Calculations with TPSS, performed in VASP 6.6.1, are used to find the strain along [001] under uniaxial stress that brings the density of NbAs (I4_1md) to 7.791 g/cm³ within 0.006 g/cm³. Runs are possible at 0, +1.2, +2.4 and +3.6 % only, and no other settings were considered.

At 0 %, a value of 7.878 g/cm³ is obtained. The last value was found to be too high. This points to the side of +1.2 %, because stretching a crystal usually lowers its density, and a value of 7.836 g/cm³ was obtained with that setting. A linear estimate from the last two runs places the target at about +2.5 %. The calculation is therefore performed at +2.4 %, the closest available setting, and yields 7.794 g/cm³. The result therefore agrees with the target of 7.791 g/cm³ within the tolerance, so no further runs were made. In total, three runs were required.